The aim is to find the biaxial strain in the (100) plane at which the mean nearest-neighbour distance of Ba2LaNbO6 (C2/m) reaches 2.1878 Å, within 0.0010 Å. This is determined with PBE calculations in VASP 6.6.1. Runs are available at -1, 0, +1 and +2 % and at no intermediate or further settings.

Starting at 0 %, the calculated value is 2.1991 Å.

So far the result is too high. From physics, stretching a crystal usually moves its atoms apart. Accordingly, -1 % was run next, and it gave 2.1880 Å. This is sufficiently close to the target of 2.1878 Å, so the search ends after two runs.